Using PBE+D3(BJ) in the unnamed plane-wave code, candidates from 14 crystals that contain tungsten are calculated one after another to find a maximum zone-centre phonon frequency without LO shift of 339 cm⁻¹, within 20 cm⁻¹.

Earlier calculations give the bulk modulus of each candidate, as listed below.

```
candidate  structure  bulk modulus (GPa)
WMoTe2Se2      P-6m2               53.24
WMoSe4         P-6m2               56.47
WMoO4             Cm              104.72
WMoO4          P-3m1              106.13
WTeSe          P-6m2               53.73
WSnSeS3         P3m1               48.40
WMoTe4            Cm               47.84
TaWS4             Cm               61.73
W2Se3S         P-3m1               59.46
WMoTe4         P-6m2               48.42
WMoO4          P-6m2              105.82
WSeS           P-6m2               61.50
NbWTe2S2        P3m1               50.85
WMoS4          P-6m2               63.25
```

Earlier results for crystals that contain tungsten show that those with a higher bulk modulus mostly have a higher maximum zone-centre phonon frequency without LO shift, and this guides the choice. First in line is TaWS4, whose maximum zone-centre phonon frequency without LO shift is 403 cm⁻¹. This is too high, so a crystal with a lower bulk modulus is next: WMoTe2Se2, with 53.24 GPa. It gives 336 cm⁻¹. With 336 cm⁻¹, WMoTe2Se2 meets the target of 339 cm⁻¹, after two runs.